Which of 8 crystals of space group Pm that contain selenium has a minimum direct gap of 0.48 eV, within 0.06 eV? To find out, I calculated the minimum direct gap of the candidates one at a time with PBE in Quantum ESPRESSO. Before these calculations, the structures were relaxed with PBEsol. For all candidates the mean atomic mass was already available, as follows:

```
candidate    mean atomic mass (u)
Cd3HgSeS3                   89.12
Al4SeS3                     35.38
ZnCd3Te2Se2                101.97
In4SeS3                     79.30
Ga4SeS3                     56.76
Pb4SeS3                    125.49
Cd4SeS3                     78.10
Mg3Zn5Se4S4                 52.75
```

Among crystals of space group Pm that contain selenium, a higher mean atomic mass has mostly gone together with a smaller minimum direct gap in earlier results, and this guided the search.

Starting with Mg3Zn5Se4S4, I obtained a minimum direct gap of 1.91 eV. This value is too high. A higher mean atomic mass was called for, so I chose ZnCd3Te2Se2, at 101.97 u, which gave 0.47 eV. That result identifies the crystal I was looking for, and no further candidates were examined.